## Search over share of Sn replaced by Ge for a wanted mean nearest-neighbour distance of MgSn3O4 (single layer)

It was to be found at which share of Sn replaced by Ge the mean nearest-neighbour distance of MgSn3O4 (single layer) comes to 1.9944 Å, within 0.0030 Å. For this, calculations were run with SCAN in VASP. The settings at which runs are possible are limited to 0, 33.3, 66.7 and 100 %.

A value of 2.0625 Å was obtained from the first run, at 0 %. Since the first run already used an extreme setting and its value came out too high, the search could only continue in one direction. The next run was made at 33.3 %, which gave 2.0481 Å.

The step brought the value closer, but not close enough, so 66.7 % was tried next, further in the same direction. It gave 2.0191 Å. A straight line through the last two runs reaches the target at about 95 %. The nearest available setting, 100 %, was run next and gave 1.9930 Å. The target of 1.9944 Å is met within the tolerance, so no further runs were needed.